For SrCaRu2O6 (I-42m), we are looking for the biaxial strain in the (100) plane that gives a density of 5.77 g/cm³ within 0.01 g/cm³. Each run is a PBE calculation in VASP. We can carry out the calculations at -1.5, 0, +1.5 and +3 %, and at no other settings.

We started at +3 % and got 5.68 g/cm³. So far the result is too low. Since stretching a crystal usually lowers its density, we moved to +1.5 % next, and that gave 5.77 g/cm³. We are now within the tolerance of the target, so no further runs are needed. In total the search took two runs.